**Screening crystals of space group Cm for a given minimum direct gap**

We search 12 crystals of space group Cm for a minimum direct gap of 1.89 eV, within 0.10 eV, calculating one candidate after another with HSE06@PBE as implemented in GPAW. The structures used here come from a prior relaxation with PBE.

We already know the mean atomic mass of each candidate, collected in the table below.

| candidate | mean atomic mass (u) |
|---|---|
| Zn4SeS3 | 54.6 |
| Mg3ZnS4 | 33.3 |
| In2Cd3GeO8 | 54.8 |
| Al2SbP | 51.7 |
| AlGa2BN4 | 29.2 |
| Si2SnC3 | 35.2 |
| Ga2SiGeO7 | 32.0 |
| Ga3InN4 | 47.5 |
| MgZnCdO3 | 41.7 |
| Mg2SiGeO6 | 24.5 |
| Al5InSb6 | 81.7 |
| Ga3In2P5 | 59.4 |

Looking at earlier results for crystals of space group Cm, a higher mean atomic mass usually comes with a smaller minimum direct gap. The search makes use of this.

1. The search opens with Si2SnC3, and its minimum direct gap is 2.15 eV.
2. With the result above the target, we try Ga3InN4, whose mean atomic mass of 47.5 u is higher. Its result is 1.95 eV.

That settles it: this is the crystal the search set out to find.